Which of 13 films with (001) faces has an ionisation energy of 7.27 eV, within 0.10 eV? We calculate the ionisation energy with HSE03 in VASP 6.6.1, one candidate at a time. The geometry of each crystal was relaxed earlier, using PBEsol.

The table below lists the band gap for every candidate, taken from earlier calculations.

```
candidate,crystal structure,film,band gap (eV)
SrO(001),–,"13 Å, Sr at the surface",3.268
MnF2(001),rutile,9.9 Å,3.347
TlI(001),–,"8 Å, Tl at the surface",3.679
AgCl(001),rock salt,8.2 Å,2.304
MgO(001),rock salt,8.4 Å,4.688
RbI(001),–,"8 Å, Rb at the surface",4.565
ThS2(001),Pnma,17.1 Å,1.940
YSc2N3(001),–,"7 Å, Sc at the surface",0.674
TiO2(001),I4_1/amd,21.5 Å,2.574
ZrHfO4(001),P2_1/c,8.0 Å,4.597
PbTe(001),rock salt,9.6 Å,1.062
SnO2(001),Pa-3,10.2 Å,1.723
HfO2(001),P2_1/c,10.3 Å,4.931
```

We can lean on earlier results for films with (001) faces. In those, crystals with a larger band gap mostly had a higher ionisation energy. The choice follows this trend.

We start with TiO2(001). The result is 6.96 eV.

We are below the target. So we look for a larger band gap. SrO(001), at 3.268 eV, gives 4.40 eV.

The rule of thumb fails for SrO(001). Its result is further from the target. Other things matter besides the band gap. We go on. We are below the target. So we look for a larger band gap. HfO2(001), at 4.931 eV, gives 7.98 eV.

A linear estimate through the last two points gives a band gap of about 4.601 eV. Among the remaining crystals, ZrHfO4(001) is nearest (4.597 eV). We get 7.24 eV.

That is close enough to 7.27 eV. This crystal is the one we wanted.